Sought: a crystal among 9 films with (0001) faces with a work function of 5.06 eV, to within 0.04 eV. Calculations use PBEsol in Quantum ESPRESSO 7.5, one candidate after another.

From earlier calculations, the mean nearest-neighbour distance of every candidate is already known.

| candidate | crystal structure | film | mean nearest-neighbour distance (Å) |
|---|---|---|---|
| BaPb3(0001) | – | 14 Å, Pb at the surface | 3.365 |
| AlAg2(0001) | – | 7 Å, Ag at the surface | 2.800 |
| CdMo6Sn(0001) | – | 9 Å, Cd at the surface | 2.658 |
| Ge(0001) | P6_3/mmc | 12.4 Å | 2.849 |
| LiFe6Ge4(0001) | R-3m | 6.4 Å | 2.464 |
| CdAg3(0001) | P6_3/mmc | 9.5 Å | 2.884 |
| Mo3Sn(0001) | – | 9 Å, Sn at the surface | 2.659 |
| Au(0001) | hcp | 12.0 Å | 2.859 |
| Ru(0001) | – | 8 Å, Ru at the surface | 2.567 |

For films with (0001) faces, earlier results show that the work function is mostly smaller when the mean nearest-neighbour distance is larger, so the next candidate is chosen with that in mind.

The first candidate is BaPb3(0001), and its work function comes out as 3.21 eV.

The value falls short, so the next candidate has a smaller mean nearest-neighbour distance: CdMo6Sn(0001) (2.658 Å), giving 5.04 eV.

It is therefore the crystal that was sought, and no further candidates need checking.